For HfO2 (P2_1/c) I looked for the strain along [100] under uniaxial stress that gives a density of 9.780 g/cm³, accepting a deviation of up to 0.010 g/cm³. The calculations were done with PBE in GPAW. Only the following settings can be run: -3, -1.5, 0, +1.5 and +3 %.

Starting point: -3 %, with a result of 10.001 g/cm³. The value so far is too high. Since stretching a crystal usually lowers its density, I moved to -1.5 %, which gave 9.921 g/cm³. The straight line through the last two results meets the target at about +1.1 %. At +1.5 %, the closest setting, the result is 9.779 g/cm³. That is within tolerance, so I stopped there.